Search among crystals that contain selenium for a given volume per atom

Target: a volume per atom of 23.298 Å³ ± 0.200 Å³. Candidates: 13 crystals that contain selenium. Method: SevenNet-0, SevenNet 0.13.0, one candidate per run.

The mean atomic mass of each candidate is already known and is listed below.

| candidate | mean atomic mass (u) |
|---|---|
| MgZn5Cd2Se8 (P3m1) | 75 |
| Pb6TeSe5 (P3m1) | 147 |
| Zn2HgSeS2 (P3m1) | 79 |
| CaMnSe2 (I4_1/amd) | 63 |
| Sn2SeS (Pmn2_1) | 87 |
| ZnAl2Se4 (spinel) | 62 |
| Zn2TeSe (Pmn2_1) | 84 |
| Zr3HfSe8 (Amm2) | 90 |
| LiFeSe2 (I4_1/amd) | 55 |
| Zr3HfSe8 (P-4m2) | 90 |
| ZrHf3Se8 (Amm2) | 105 |
| FeAuSe2 (R3m) | 103 |
| Zn3CdSe4 (P3m1) | 78 |

Earlier results for crystals that contain selenium show that those with a higher mean atomic mass mostly have a larger volume per atom. This guides the choice of candidates.

The search starts with ZnAl2Se4, which gives 21.904 Å³. This is too low, so a crystal with a higher mean atomic mass is taken next: CaMnSe2, with 63 u. It gives 23.217 Å³. That identifies the crystal in question, and the search stops here.